### Films with (110) faces screened by ionisation energy

We seek, among 13 films with (110) faces, one whose ionisation energy is 5.6 eV within 0.1 eV, calculating the ionisation energy of one candidate at a time with PBE in Quantum ESPRESSO. For each candidate, the mean nearest-neighbour distance is already available from earlier calculations:

| candidate | crystal structure | film | mean nearest-neighbour distance (Å) |
|---|---|---|---|
| Al2InN3(110) | Cmc2_1 | 9.8 Å | 1.91 |
| Si5Te2S8(110) | – | 10 Å, Te at the surface | 2.17 |
| V2Cd2O7(110) | C2/m | 11.1 Å | 1.82 |
| NbN(110) | I4_1md | 5.1 Å | 2.12 |
| CuInS2(110) | I-42d | 5.9 Å | 2.30 |
| CsRbGeF6(110) | F-43m | 12.7 Å | 2.10 |
| Na2Se(110) | antifluorite | 14.5 Å | 2.92 |
| AlN(110) | zinc blende | 14.0 Å | 1.87 |
| KCl(110) | CsCl type | 10.8 Å | 3.28 |
| InAs(110) | zinc blende | 6.6 Å | 2.67 |
| BN(110) | zinc blende | 7.7 Å | 1.52 |
| TlBi(110) | zinc blende | 5.0 Å | 3.00 |
| CaSeO3(110) | Pnma | 5.2 Å | 1.82 |

Earlier results for films with (110) faces show that those with a larger mean nearest-neighbour distance mostly have a lower ionisation energy. This guides the choice among the candidates. For CuInS2(110), the first candidate, the ionisation energy is 5.2 eV. Too low, so a crystal with a smaller mean nearest-neighbour distance is next: NbN(110), with mean nearest-neighbour distance 2.12 Å. It gives 3.0 eV. Result for NbN(110): further from the target, against expectation from mean nearest-neighbour distance. The search continues nonetheless. Since the last result is too low, the next candidate has a smaller mean nearest-neighbour distance: BN(110), at 1.52 Å, giving 6.6 eV. Above the target, so the choice moves to a larger mean nearest-neighbour distance. Al2InN3(110) (1.91 Å) gives 5.4 eV. Linear estimate from the last two results: mean nearest-neighbour distance about 1.85 Å. Closest remaining candidate: AlN(110), at 1.87 Å. Result: 5.6 eV. This crystal is the one sought, and the search ends.